C (R-3m): setting the mean nearest-neighbour distance by biaxial strain in the (0001) plane

This section looks for the biaxial strain in the (0001) plane that brings the mean nearest-neighbour distance of C (R-3m) to 1.3753 Å within 0.0020 Å. Each run is a GFN1-xTB calculation in tblite 0.8.0. You can pick from -3, -2, -1 and 0 %, and no other settings are possible for the runs.

The first setting is 0 %, which gives 1.4188 Å.

A value that is too high has to be corrected, and because stretching a crystal usually moves its atoms apart, the correction means going to -1 %. That run gives 1.4046 Å.

The linear estimate from the last two runs is about -3.1 %. At -3 %, the nearest available setting, we get 1.3762 Å.

That is close enough to 1.3753 Å, and the search ends after three runs.